Target: an in-plane stress of -3.2 GPa for CdHg3O4 (Pm), within 0.3 GPa. The setting varied is biaxial strain in the (010) plane, and the in-plane stress is calculated with rVV10 using the unnamed plane-wave code. Runs are available only at -2, -1, +1 and +2 %.

The first run, at -1 %, gives -1.4 GPa. At this stage the value is too high. Given that more stretching needs more tensile stress, -2 % is the setting to try. It returns -3.2 GPa. The result meets the target (-3.2 GPa) within tolerance. Search complete.